The task: among 8 crystals of space group P4/mmm that contain oxygen, find one whose minimum direct gap is 2.2 eV, within 0.1 eV. We run BLYP in SIESTA 5.4.2 for one crystal at a time.

From earlier calculations, each candidate has a known mean nearest-neighbour distance. The table collects them.

| candidate | mean nearest-neighbour distance (Å) |
|---|---|
| BaCaZr2O6 | 2.2745 |
| TiSnPb2O6 | 2.1862 |
| Ba2ZrTiO6 | 2.2279 |
| BaCaHf2O6 | 2.2563 |
| ZrTiPb2O6 | 2.1891 |
| Ca2ScNbO6 | 2.1401 |
| BaCaTi2O6 | 2.1438 |
| HfTiPb2O6 | 2.1867 |

Earlier results for crystals of space group P4/mmm that contain oxygen link the two properties: a larger mean nearest-neighbour distance mostly comes with a larger minimum direct gap. This holds for crystals of space group P4/mmm that contain oxygen, and we use it to guide the choice.

1. We begin with TiSnPb2O6 and get 1.5 eV.
2. The result is too low. We move to a larger mean nearest-neighbour distance and take Ba2ZrTiO6 (2.2279 Å). It gives 2.2 eV.

This is the crystal we were looking for.